# Hf4ZnSn (C2/m): the biaxial strain in the (001) plane required for a given strain normal to the plane

The biaxial strain in the (001) plane at which the strain normal to the plane of Hf4ZnSn (C2/m) reaches -2.68 %, within 0.30 %, was determined by calculations with PET-OMat-S in UPET 0.3.1. No runs can be made at settings other than -3, -1.5, +1.5 and +3 %.

The search was started at -1.5 %, where 1.53 % was obtained. The run so far gave a value that is too high, and a crystal that is stretched in a plane usually gets thinner across it. This points towards +1.5 %, which was run next and gave -1.26 %. A straight line through the last two runs reaches the target at about +3.0 %. The nearest available setting, +3 %, was run next and gave -2.52 %. This lies within the tolerance, and the search was stopped after three runs.